The question is at which strain along [001] under uniaxial stress the uniaxial stress of AlCu (P-1) reaches −1.91 GPa, to within 0.10 GPa. We answer it by calculation with EAM in LAMMPS. It is worth stating the constraint explicitly: the only settings available for runs are -2, -1, +1 and +2 %.

The first calculation is done at +2 %. It gives 3.56 GPa. The value so far is too high. Since more stretching needs more tensile stress, the next setting should lie on the side this indicates, and so we take +1 %, which gives 1.95 GPa. Treating the last two runs as lying on a straight line, the target falls at about −1.4 %. At −1 %, the nearest available setting, we find −1.67 GPa. Since the change went the right way but not far enough, the next run is at −2 %. It gives −2.33 GPa. Here the search ends without a match. The settings −2 % and −1 % are neighbours, and the target of −1.91 GPa falls between their results, but neither result lies within the tolerance. The closer of the two is −1 %, at −1.67 GPa. A straight line between the two results would reach the target at about −1.4 %.

It helps to have the runs side by side, so here they are in the order in which they were performed.

```
strain (%)  uniaxial stress (GPa)
2                            3.56
1                            1.95
−1                          −1.67
−2                          −2.33
```